### Tuning the volume per atom of BaI2 (Pnma) by strain along [100] under uniaxial stress

Runs with PBE in the unnamed code search for the strain along [100] under uniaxial stress that brings the volume per atom of BaI2 (Pnma) to 44.083 Å³, within 0.010 Å³. At 0, +0.75, +1.5 and +2.25 % a run is possible, and at no other setting.

The first run, at 0 %, gives 43.993 Å³.

Because stretching a crystal usually gives it more volume, a value that is too low calls for a move toward +0.75 %. There the result is 44.086 Å³. Here the search ends, since the result is within the tolerance.